This section searches for the strain along [1-100] under uniaxial stress that brings the density of WS2 (P6_3/mmc) to 7.816 g/cm³, to within 0.008 g/cm³, using PBE+D3(BJ) calculations in GPAW. Runs are possible at -1.5, -0.75, 0, +0.75 and +1.5 %, and not at any setting in between.

The first run, at +0.75 %, gives 7.850 g/cm³. It is known that stretching a crystal usually lowers its density. As the value obtained so far is too high, the search moves to +1.5 %, and the result there is 7.811 g/cm³. This meets the target of 7.816 g/cm³ within the tolerance, and no further runs are needed.